Which of 8 films with (001) faces that contain sulfur has an electron affinity of 1.83 eV, within 0.09 eV? To find out, the electron affinity is calculated with r2SCAN in VASP, one candidate at a time. The crystal structures used here had previously been brought to equilibrium with LDA. Earlier calculations already provide the band gap of each candidate, listed in the table below.

```
candidate,crystal structure,film,band gap (eV)
Fe3Te2S4(001),–,"8 Å, Te at the surface",0.380
PbS(001),–,"15 Å, Pb at the surface",0.920
SrS(001),rock salt,11.8 Å,2.811
SrPb2S3(001),–,"9 Å, Pb at the surface",1.408
Ba2SrS3(001),–,"9 Å, Ba at the surface",2.314
Sn2Pb3S5(001),–,"15 Å, Sn at the surface",0.727
SrCa2S3(001),–,"9 Å, Ca at the surface",2.922
FeS2(001),–,"8 Å, S at the surface",0.894
```

Earlier results for films with (001) faces that contain sulfur offer a useful guide: among them, a larger band gap mostly goes with a smaller electron affinity. That pattern shapes the choice of which candidate to try. The first candidate is Sn2Pb3S5(001), and its electron affinity comes out at 3.86 eV. That is too high, so the next candidate should have a larger band gap: SrS(001), with 2.811 eV. It gives 1.89 eV. The result sits close enough to the target to settle the matter, and the search ends with this crystal after two runs.